# A target minimum direct gap among crystals that contain iodine

Which of 10 crystals that contain iodine has a minimum direct gap of 2.996 eV, within 0.090 eV? We calculated the minimum direct gap one candidate at a time with PBEsol in VASP 6.6.1.

The table below lists the formation energy of each candidate, as known from earlier calculations.

```
candidate         formation energy (eV/atom)
CsAsI4 (Cmmm)                        -0.7372
In3IBr2 (P-6m2)                      -0.6201
SrPbI2F2 (R-3m)                      -2.2293
Ca2IN (R-3m)                         -1.3511
CsRbSnI3Br3 (C2)                     -1.2341
Sr2BIN2 (R-3m)                       -1.3874
KCuAgI3 (Pmm2)                       -0.7303
Ba2IN (R-3m)                         -1.1613
NaAgIBr (R3m)                        -0.9261
Sr2IN (R-3m)                         -1.2590
```

Since crystals that contain iodine with a higher formation energy have mostly shown a smaller minimum direct gap in earlier results, the candidates are chosen with this in mind.

The search began with CsAsI4, with a result of 1.017 eV. The result is under the target, so the next choice was Sr2BIN2, with its lower formation energy of -1.3874 eV/atom. It gives 2.958 eV. The result falls within the tolerance, so this is the crystal the search was looking for.